The aim is to find, by calculation with PBE in VASP, the pressure for which the lattice parameter a of HfTiPb2O6 (P4/mmm) equals 4.01 Å within 0.01 Å. Calculations are available at 0, 2.5, 5 and 10 GPa and at no other settings.

A first calculation is made at 0 GPa and returns 4.08 Å. The value so far is too high. Since pressure usually shortens the lattice parameters, the next setting is 5 GPa, which gives 4.04 Å. A linear estimate from the last two results puts the target near 8.8 GPa. The closest setting that can be used is 10 GPa, where the result is 4.01 Å. The target of 4.01 Å is thereby met within the tolerance, after three runs in all.

In the table below, the runs are listed once more, in the order in which they were performed.

| pressure (GPa) | a (Å) |
|---|---|
| 0 | 4.08 |
| 5 | 4.04 |
| 10 | 4.01 |